**Finding the biaxial strain in the (001) plane that gives Mg2GeO4 (I-42d) a target mean nearest-neighbour distance**

Search for Mg2GeO4 (I-42d): at what biaxial strain in the (001) plane is the mean nearest-neighbour distance equal to 1.8229 Å, within 0.0004 Å? Each run is a PBEsol calculation in Quantum ESPRESSO. Runs are available only at -3, -1.5, 0, +1.5 and +3 %.

The first run is at 0 %. It gives 1.8262 Å. The value is too high, and stretching a crystal usually moves its atoms apart. So -1.5 % comes next. It gives 1.8237 Å.

The last step went the right way, but not far enough. The next run is at -3 %, further on. It gives 1.8219 Å. No setting meets the target. The target of 1.8229 Å lies between the results for -3 % and -1.5 %, but neither is within the tolerance. The closest is -1.5 %, with 1.8237 Å. A straight line between the two results reaches 1.8229 Å at about -2.2 %.